### A wanted density for InCuTe2 (I-42d), reached by changing the biaxial strain in the (110) plane

This search looks for the biaxial strain in the (110) plane that gives InCuTe2 (I-42d) a density of 5.78 g/cm³, within 0.01 g/cm³. All runs use PET-MAD-S 1.6 in UPET. The available settings are 0, +0.75, +1.5 and +2.25 %. No others can be run.

Starting point: 0 %. Result: 5.95 g/cm³. The result is too high. From physics, stretching a crystal usually lowers its density. That points to +1.5 % as the next setting. +1.5 % gives 5.84 g/cm³.

A straight line through the last two runs reaches the target at about +2.32 %. The nearest available setting is +2.25 %. It gives 5.78 g/cm³. The target was 5.78 g/cm³. This result is within the tolerance. No further runs are needed.